The question addressed here is which of 10 crystals that contain cadmium has a volume per atom of 30.15 Å³, within 0.70 Å³. The volume per atom is calculated for one candidate at a time with r2SCAN in the unnamed plane-wave code.

The following table lists the candidates together with their mean atomic mass, which is already known.

| candidate | mean atomic mass (u) |
|---|---|
| CdTe (zinc blende) | 120.00 |
| Cd2Sn2TeS3 (P3m1) | 85.75 |
| CdCu (CsCl type) | 87.98 |
| BeCd4Se5 (I-4) | 85.35 |
| Zn2CdHgTe4 (R3m) | 119.27 |
| Cd2SiO4 (I4/mmm) | 45.27 |
| Mg2CdWO6 (Imm2) | 44.09 |
| Cd2SnO4 (Imma) | 58.22 |
| MgCd2NiO4 (P3m1) | 46.48 |
| CdHgAsBr (R3m) | 116.96 |

Prior results for crystals that contain cadmium suggest that the volume per atom is mostly larger where the mean atomic mass is higher, and the search makes use of this relation.

The first candidate is Zn2CdHgTe4, and its volume per atom comes out at 31.91 Å³. Because this value is above the target, the next calculation concerns CdHgAsBr, whose mean atomic mass is lower, at 116.96 u. It returns 31.74 Å³. As the result is too high, Cd2Sn2TeS3 is chosen next, its mean atomic mass of 85.75 u being lower. It produces 29.92 Å³. Accordingly, this is the crystal sought, and no further candidates need to be examined.